This search looked for the share of Ni replaced by Ag that gave NiPd (C2/m) a lattice parameter c of 4.505 Å, within 0.004 Å. The lattice parameter c was calculated with MACE-MPA-0, using MACE. For this question, the available settings were 0, 5.56, 8.33 and 12.5 %, and each run used one of these values.

I started at 8.33 %, which gave 4.553 Å. The value was above the target. Since one run could not show the direction, a second run was made at 5.56 %, which gave 4.535 Å. A straight line through the last two runs reached the target at about 0.9 %. The nearest available setting was 0 %, which gave 4.504 Å. Since this lay within the tolerance, no further runs were needed, and three runs had been made in total.